**Which of the crystals that contain indium has the wanted maximum zone-centre phonon frequency without LO shift**

I looked for a crystal among 10 crystals that contain indium with a maximum zone-centre phonon frequency without LO shift of 438 cm⁻¹ within 20 cm⁻¹, calculating one candidate at a time with PET-MAD-S 1.6 in UPET 0.3.1.

The mean nearest-neighbour distance for each candidate, from earlier calculations:

```
candidate            mean nearest-neighbour distance (Å)
InAs (rock salt)                                  2.8431
Ca3Zr3In2N2 (P-4m2)                               2.4891
YSc2InN4 (P2/m)                                   2.2889
AlInHgTe2S2 (C2)                                  2.4562
InAgSe2 (I-42d)                                   2.6197
Al3In (P-6m2)                                     2.8495
InAuPd2 (P4/mmm)                                  2.8328
Al3InSbP3 (Pmm2)                                  2.4517
Al2InBAs4 (R3m)                                   2.3427
InAuS3 (C2/c)                                     2.4145
```

The choice of candidates rests on earlier results for crystals that contain indium: those with a larger mean nearest-neighbour distance mostly have a lower maximum zone-centre phonon frequency without LO shift.

I started with Al2InBAs4. Its maximum zone-centre phonon frequency without LO shift comes out as 624 cm⁻¹.

The result is above the target, so I took InAgSe2, with a larger mean nearest-neighbour distance of 2.6197 Å. It gives 203 cm⁻¹.

The linear estimate from the last two results is a mean nearest-neighbour distance of about 2.4651 Å. The closest remaining candidate is AlInHgTe2S2, at 2.4562 Å, giving 436 cm⁻¹.

So this crystal is the one that was wanted, and no further candidates need to be checked.